Crystals that contain niobium: search for a given formation energy

We searched 14 crystals that contain niobium for one with a formation energy of −1.13 eV/atom (within 0.10 eV/atom). Candidates were calculated one after another with PBE in VASP. Each candidate's mean atomic mass was available before the search:

```
candidate,mean atomic mass (u)
TaNbAsP (Pm),94.94
Nb5CN4 (I4/m),53.26
Zr2NbMo2C5 (I4/mmm),52.73
ZrNbSi2 (R-3m),60.08
ZrTa2Nb2MoN6 (P-6),68.24
LaNbO4 (Cmmm),49.30
NbAs2 (C2/m),80.92
Ba3Nb2CdO9 (P-3m1),56.95
Nb8Cr2Si3Sn3 (Fmm2),80.48
TaNb6N7 (P-6m2),59.75
Nb2NiSnO8 (C2/m),40.93
YHfNbAl (Pmm2),96.82
Li3NbV3O8 (R-3m),26.30
Ta4Nb2N3 (C2/m),105.74
```

Earlier results had shown that, for crystals that contain niobium, the mean atomic mass and formation energy mostly rise together, a higher mean atomic mass going with a higher formation energy. This informed the choice.

1. For NbAs2, the first candidate, the result was −0.54 eV/atom.
2. Since the result was too high, we chose ZrTa2Nb2MoN6, with a lower mean atomic mass (68.24 u). Its result was −1.08 eV/atom.

This was the crystal we were looking for, so the search ended after two runs.